Among 11 crystals that contain lead, we seek one whose minimum direct gap is 0.9 eV within 0.2 eV, calculating candidates one by one with HSE06@PBE in GPAW. All structures were first relaxed with PBE and then used for these calculations. For all candidates, the mean atomic mass is available beforehand:

```
candidate	structure	mean atomic mass (u)
NbAlPb2O6	P4/mmm	63
HfPbS3	Pnma	96
Sr3PbF8	Cmmm	52
SiGe3SnPbN8	Pm	49
MgBe2Pb2S5	C2/m	62
Pb6Te5O	C2/m	158
AlPbH2O2F3	P-1	36
HfPbO2F2	R3m	76
CdPb2S3	P-3m1	104
Cd2PbF6	I4/mmm	61
ZnPb2Te2S	P3m1	128
```

Among crystals that contain lead, a higher mean atomic mass mostly goes with a smaller minimum direct gap, according to earlier results. The search uses this trend to pick the next candidate.

Calculation starts with AlPbH2O2F3, whose minimum direct gap comes out at 6.0 eV. This is too high, so a crystal with a higher mean atomic mass is next: ZnPb2Te2S, with 128 u. It gives 1.5 eV. With the result above the target, the search moves to a higher mean atomic mass and takes Pb6Te5O (158 u), which gives 1.0 eV. This crystal meets the target of 0.9 eV, so the search ends after three runs.